# Finding the strain along [11-20] under uniaxial stress that gives NaVS2 (R3m) a set transverse strain

The strain along [11-20] under uniaxial stress is sought at which the transverse strain of NaVS2 (R3m) comes to -0.597 % (tolerance 0.090 %). Method: PBEsol in VASP. Runs can be made at -2, -1, +1 and +2 % only.

The run at +2 % comes out at -0.920 %. The current value is too low. As a crystal that is stretched in one direction usually shrinks across it, -1 % is the setting to try next. It gives 0.557 %. Drawing a straight line through the last two results gives roughly +1.3 %. The closest setting, +1 %, yields -0.535 %. The result is close enough to -0.597 %, so the search is complete after three runs.

Here are the runs in the order they were carried out.

| strain (%) | transverse strain (%) |
|---|---|
| 2 | -0.920 |
| -1 | 0.557 |
| 1 | -0.535 |